To find which of 9 crystals of space group P-4m2 reaches a minimum direct gap of 1.00 eV within 0.04 eV, candidates are calculated in turn with PBEsol in GPAW. Earlier calculations provide the mean nearest-neighbour distance for every candidate. These values are collected in the following table.

```
candidate  mean nearest-neighbour distance (Å)
CdPbTe2                                   2.89
Cd4Te3Se                                  2.74
MgHgS2                                    2.47
CuAgI2                                    2.65
CuAgCl2                                   2.36
TaBiO4                                    2.13
Zn2SeS                                    2.36
RbTiCuN2                                  2.19
ZrSO                                      2.19
```

The search is guided by a trend seen in earlier results for crystals of space group P-4m2, where a larger mean nearest-neighbour distance mostly comes with a smaller minimum direct gap.

Starting with ZrSO, we obtain 1.44 eV. To bring the value down toward the target, we move to a larger mean nearest-neighbour distance with MgHgS2, whose mean nearest-neighbour distance is 2.47 Å. Its result is 1.12 eV. A straight line through the last two results puts the target at a mean nearest-neighbour distance of about 2.58 Å. Of the candidates left, CuAgI2 (2.65 Å) comes nearest, and it gave 0.99 eV. The result falls within the tolerance, so this crystal is the one sought, found after three runs.